Below, 13 crystals of three elements are examined one at a time until one has a volume per atom within 0.70 Å³ of 13.77 Å³. Each volume per atom is calculated with SevenNet-0 in SevenNet 0.13.0.

Before the search, we already know the mean atomic mass of each candidate, as listed below.

```
candidate  structure  mean atomic mass (u)
Al2CoRu      Heusler                 53.49
CuRh2Mo2        I4mm                 92.25
NiAs2O6        P-31m                 33.84
NiCuSn          P3m1                 80.32
TiAlO3           R32                 24.57
Mg3Zn5O8        P3m1                 32.99
In4Ni5Cu3       P3m1                 78.62
LaAuSn        P6_3mc                151.53
HfB2O5        P2_1/c                 35.01
LaPO4       I4_1/amd                 38.98
YMnO3             R3                 38.37
BaLiBi         P-6m2                117.75
Na4GeO3           Cc                 26.57
```

In earlier results for crystals of three elements, the volume per atom was mostly larger when the mean atomic mass was higher. The next candidate is chosen with this in mind. For the first candidate, NiAs2O6, the volume per atom comes out as 10.24 Å³. The value lies below the target. The next candidate, Al2CoRu, has a higher mean atomic mass of 53.49 u and yields 12.67 Å³. Too low. Moving to a higher mean atomic mass, the search takes In4Ni5Cu3, at 78.62 u, which returns 14.25 Å³. So this is the crystal that was looked for, and no further candidates need to be checked.